Which of 9 crystals that contain bismuth has a density of states near the Fermi level of 1.0 states/eV per atom, within 0.1 states/eV per atom? The density of states near the Fermi level is calculated with r2SCAN in GPAW, one candidate at a time. The structures used here come from an earlier relaxation with rev-vdW-DF2.

The mean atomic mass of each candidate is already known and is listed below.

```
candidate          mean atomic mass (u)
WBiI (P-6m2)                        173
WMoBi2I2 (P-6m2)                    159
ScInBiI (P-6m2)                     124
Ge2Bi2O5 (P-3m1)                     71
ScGe2BiSe5 (P3m1)                    88
MoBiF (P-6m2)                       108
CdSnBiSb (Pmm2)                     140
NbBiCl (P3m1)                       112
Ge2BiSbSe5 (P3m1)                    97
```

Earlier results hold a useful trend for crystals that contain bismuth. Their densities of states near the Fermi level mostly rise with their mean atomic masses, so a higher mean atomic mass points to a higher density of states near the Fermi level, and this guides the choice.

First comes MoBiF, whose density of states near the Fermi level is 0.8 states/eV per atom.

The result is too low. With a higher mean atomic mass of 124 u, ScInBiI is next and gives 0.6 states/eV per atom.

The step to ScInBiI went the wrong way, contrary to the rule of thumb. The mean atomic mass is only part of the picture. Next comes WMoBi2I2, chosen for its higher mean atomic mass of 159 u because the last result was too low, and it yields 1.0 states/eV per atom.

This crystal is the one sought, and the search ends.